Crystal selection by minimum optical phonon frequency among crystals of space group I4_1/amd

Using the unnamed code and r2SCAN, the minimum optical phonon frequency is calculated for candidates from a set of 10 crystals of space group I4_1/amd, one at a time, until a value within 3.0 cm⁻¹ of 33.0 cm⁻¹ is found.

Earlier calculations give the following values of volume per atom for the candidates.

| candidate | volume per atom (Å³) |
|---|---|
| TiNbC2 | 10.71 |
| CeO2 | 17.95 |
| HfO2 | 14.01 |
| LaGe2 | 24.11 |
| BaAg2O2 | 18.54 |
| CaSi2 | 20.45 |
| ZnAu2O4 | 14.17 |
| TaGaO4 | 11.03 |
| ScPO4 | 10.49 |
| YPO4 | 11.96 |

Earlier results for crystals of space group I4_1/amd show that those with a larger volume per atom mostly have a lower minimum optical phonon frequency. This guides the choice of candidates. Candidate 1: TaGaO4. Calculated minimum optical phonon frequency: 117.9 cm⁻¹. The value is too high. BaAg2O2, with its larger volume per atom of 18.54 Å³, is calculated next and yields 33.7 cm⁻¹. The value lies within the tolerance around the target of 33.0 cm⁻¹, so this crystal is the one sought.